Selecting one of the crystals that contain nitrogen by its density

The aim of this search is a density of 7.7 g/cm³ within 0.3 g/cm³ among 11 crystals that contain nitrogen. The density of each candidate was calculated individually with WC in SIESTA. The following table lists the mean atomic mass of each candidate, which was known before the search.

```
candidate,structure,mean atomic mass (u)
Sn3N4,P6_3/m,58.9
HfV3N4,Pm-3m,48.4
GaIn2SbN2,P3m1,74.9
Zr2TiMo2N5,R-3m,49.2
Zr3HfN4,Pm-3m,63.5
WMoN2,P-3m1,77.0
Al3InN4,Pm-3m,31.5
Sc3GaN4,Pmm2,32.6
Cd2NF,R-3m,64.5
Ta5Nb3N8,Amm2,81.0
Zr3Sn3N8,R-3m,53.0
```

To choose among the candidates, I relied on earlier results for crystals that contain nitrogen: in these, the density is mostly higher where the mean atomic mass is higher.

For the first candidate, Sc3GaN4, the calculation gives 4.2 g/cm³. The value is below the target. Moving to a higher mean atomic mass, I calculated Zr3Sn3N8, whose mean atomic mass is 53.0 u, and found 6.4 g/cm³. The last two results, joined by a straight line, point to a mean atomic mass of about 65.1 u. Among those left, Cd2NF is closest, at 64.5 u. It yields 7.5 g/cm³. This crystal is therefore the one I was looking for.